At which strain along [010] under uniaxial stress does the uniaxial stress of Pt4Si3Ge (Pmc2_1) reach 1.6 GPa, within 0.4 GPa? r2SCAN calculations in VASP answer this. The answer is limited to the computed settings, which are -2, -1, +1 and +2 %.

The first run, at +2 %, gives 3.7 GPa. The last result is too high. As more stretching needs more tensile stress, the next candidate is -1 %, whose run gives -1.9 GPa. Drawing a straight line through the last two runs puts the target near +0.9 %. The closest available setting is +1 %, which gives 1.9 GPa. The result lies within the tolerance, and the search stops here.

In the following table, the runs are listed in the order in which they were carried out.

```
strain (%)  uniaxial stress (GPa)
2                             3.7
-1                           -1.9
1                             1.9
```